**Finding the right biaxial strain in the (001) plane for a target in-plane stress in TaWMo2 (P2/m)**

For TaWMo2 (P2/m), I searched for the biaxial strain in the (001) plane that sets its in-plane stress to -8.9 GPa, within 0.8 GPa, using PBE in VASP. The settings available to me were limited to -2, -1, +1 and +2 %.

The first calculation, at -1 %, comes out at -4.4 GPa.

So far the value was too high. It is well established that more stretching needs more tensile stress, so the next setting to try was -2 %, and it gave -8.8 GPa. Since this is within the tolerance, there was no need for another run.